Our question concerns ZnCu2PbSe4 (I-4): for which pressure is its density equal to 6.3 g/cm³, within a tolerance of 0.1 g/cm³? We answer it by calculation, using the unnamed plane-wave code with HISS. Only the settings 0, 2, 4 and 6 GPa are available for the calculations.

To begin with, we try 4 GPa, and the result is 6.6 g/cm³.

Our result is too high, and we use what is known to decide the next step. As pressure raises the density, the appropriate setting is 0 GPa. With it we obtain 6.3 g/cm³.

Since this value is close enough to the target of 6.3 g/cm³, the search is complete. It took two runs.